For Al2In3P5 (R3m), the task is to locate the strain along [0001] under uniaxial stress that gives a mean nearest-neighbour distance of 2.499 Å, with a tolerance of 0.001 Å. The runs are done with GFN1-xTB in tblite. The calculations can only be run at the following settings: 0, +0.8, +1.6 and +2.4 %.

We start at +1.6 % and obtain 2.495 Å.

Our current result is too low. We know from physics that stretching a crystal usually moves its atoms apart. This points to +2.4 % as the next setting, and the calculation gives 2.499 Å.

Since this lies within the tolerance, no further runs are needed. In total the search took two runs.